### Which value of the pressure gives VMoN2 (P4/mmm) the wanted lattice parameter c

Using PBEsol in VASP, we searched for the pressure at which VMoN2 (P4/mmm) has a lattice parameter c of 4.1846 Å, within 0.0020 Å. Only 0, 3, 6 and 9 GPa are available as settings for the runs.

We started at 9 GPa. This gives 4.1485 Å. It is known that pressure usually shortens the lattice parameters. The result so far was too low, so the next setting was 3 GPa. This gave 4.1712 Å. A straight line through the last two runs points to about -0.5 GPa. The run at 0 GPa, the nearest setting, gives 4.1837 Å. The target is reached at 0 GPa, with 4.1837 Å. In total we made three runs.